A target Young's modulus among crystals that contain oxygen

Which of 11 crystals that contain oxygen has a Young's modulus of 192 GPa, within 7 GPa? The Young's modulus is calculated with MACE-MPA-0 in MACE 0.3.16, one candidate at a time.

Earlier calculations give the formation energy of each candidate:

| candidate | structure | formation energy (eV/atom) |
|---|---|---|
| BaSrSb4O12 | P2/m | -2.0927 |
| LiAsO3 | R-3c | -1.4564 |
| Ba2ZrRuO6 | Fm-3m | -2.6576 |
| Hf3NbO8 | P2/m | -3.4188 |
| LuAl2InO6 | R3 | -2.9244 |
| Na2TiO3 | Immm | -2.4237 |
| MgZn2CdGe2O8 | Imm2 | -1.7870 |
| Na4GeO3 | Cc | -1.5356 |
| Hf2TiO6 | Immm | -3.4021 |
| TiSiO4 | Pmn2_1 | -2.9316 |
| Ba2PbBiO6 | C2/m | -1.9239 |

For crystals that contain oxygen, earlier results link a higher formation energy to a lower Young's modulus in most cases, which helps pick the next candidate.

For BaSrSb4O12, the first candidate, the Young's modulus comes out as 113 GPa. That is too low, so the next candidate has a lower formation energy: LuAl2InO6, at -2.9244 eV/atom. It gives 223 GPa. The last two results, joined by a straight line, reach the target at a formation energy of about -2.6900 eV/atom. Of those left, Ba2ZrRuO6 (-2.6576 eV/atom) is closest. It gives 209 GPa. Linear estimate: a formation energy of about -2.3336 eV/atom. Nearest remaining candidate: Na2TiO3, at -2.4237 eV/atom. Result: 189 GPa. A match. Search finished after four runs.